Using VASP 6.6.1 with r2SCAN, I looked for the biaxial strain in the (001) plane at which the mean nearest-neighbour distance of Ba2YCu3O8 (P4/mmm) came to 2.1159 Å, allowing a deviation of 0.0010 Å. I was limited to runs at -1, 0, +1 and +2 %, so no intermediate settings were tried.

The first run, at 0 %, gave 2.1065 Å. Since stretching a crystal usually moves its atoms apart and the current value was too low, the next run went to +1 %. That run gave 2.1162 Å. The result was within the tolerance, which ended the search after two runs. For exactly 2.1159 Å, interpolating between the runs gave a setting of about +0.97 %.